Crystals of space group Pmmm: selection of a candidate by mean nearest-neighbour distance

Among 11 crystals of space group Pmmm, one with a mean nearest-neighbour distance within 0.0300 Å of 2.6921 Å is sought. Calculations are performed with PBEsol in VASP 6.6.1 for a single candidate at a time.

For all candidates, the mean atomic mass is available in advance, as shown below.

```
candidate    mean atomic mass (u)
TiNbSiGe                    60.37
Ti2HgSn                    103.76
Hg8Te7S                    158.12
Sn3PbTeSe2S                110.12
ZrNbO4                      41.35
HfZnCdPd                   115.67
Mn2FeCoNi12                 58.06
ZrNb7N8                     53.35
HfTi7Si8                    46.14
Cs2Pb2I3Cl3                116.73
Mg2Cd2TeS3                  62.15
```

Earlier results for crystals of space group Pmmm show that those with a higher mean atomic mass mostly have a larger mean nearest-neighbour distance. This guides the choice of candidates.

The search begins with HfZnCdPd, which gives 2.7933 Å. The value is above the target. A lower mean atomic mass is therefore sought, and Sn3PbTeSe2S (110.12 u) is calculated next, giving 2.9488 Å. For Sn3PbTeSe2S the result departs from the target rather than approaching it. The mean atomic mass therefore cannot be the sole guide, and further candidates are examined. As the result exceeds the target, the next candidate should have a lower mean atomic mass. Mg2Cd2TeS3, at 62.15 u, is chosen and yields 2.6827 Å. This crystal therefore meets the target of 2.6921 Å, and the search concludes after three runs.